Which of 10 crystals of two elements has a maximum atomic spin moment of 2.630 μB, within 0.050 μB? The maximum atomic spin moment is calculated for one candidate at a time, with vdW-DF-C09 in SIESTA 5.4.2. The crystal structures had been relaxed with PBE before these calculations.

For each candidate, the density of states near the Fermi level was calculated earlier. These values appear below.

| candidate | structure | DOS within 0.2 eV of the Fermi level (states/eV per atom) |
|---|---|---|
| FeNi | P4/mmm | 0.637 |
| CoPt | R-3m | 1.126 |
| Mn7Co | Pmmm | 1.294 |
| FeNi | WC type | 0.878 |
| Co6Pd | C2/m | 1.137 |
| FeNi | C2/m | 0.878 |
| FeNi5 | P-3m1 | 1.400 |
| CoRu7 | Pmmm | 1.219 |
| Co2Ru | CdI2 type | 1.526 |
| CoRh | R-3m | 1.597 |

In crystals of two elements, the density of states near the Fermi level and the maximum atomic spin moment mostly move in opposite directions, as earlier results show. Those with a higher density of states near the Fermi level thus tend to have a smaller maximum atomic spin moment. This guided the search.

1. Co6Pd is calculated first. Its maximum atomic spin moment comes out as 1.708 μB.
2. The result is below the target. So the next candidate has a lower density of states near the Fermi level: FeNi (WC type), at 0.878 states/eV per atom. It gives 2.507 μB.
3. This is too low. A crystal with a lower density of states near the Fermi level is next. This is FeNi (P4/mmm), with a density of states near the Fermi level of 0.637 states/eV per atom. It gives 2.601 μB.

The crystal meets the condition. The search took three runs.